Runs with PET-OMAD-S in UPET are used to find the strain along [100] under uniaxial stress that brings the transverse strain of Ba3In2O6 (I4/mmm) to 0.64 %, within 0.06 %. The choice is limited to -1.5, -0.75, +0.75 and +1.5 %, since runs are possible only there.

At +1.5 %, the first run gives -0.57 %. So far the result is too low, and a crystal that is stretched in one direction usually shrinks across it. The search therefore continues with -0.75 %, giving 0.30 %. By a straight line through the last two points the target lies at about -1.63 %. The run at -1.5 %, nearest to it, gives 0.61 %. The search therefore ends, since the result is within the tolerance.